# A search over the pressure for the minimum direct gap of CsAu (CsCl type)

Using LDA as run in Elk 10.4.9, calculations are performed for CsAu (CsCl type) at several values of the pressure until its minimum direct gap lies within 0.03 eV of 1.06 eV. Structural relaxation had been carried out with r2SCAN before the properties were calculated. It should be kept in mind that the runs are restricted to the settings 0, 1, 2 and 4 GPa.

The initial run is made at 2 GPa and gives 1.31 eV. Because the result is too high and a single run cannot reveal the direction to take, a further calculation follows at 4 GPa. It gives 1.08 eV. This is close enough to the target to end the search, which took two runs in total.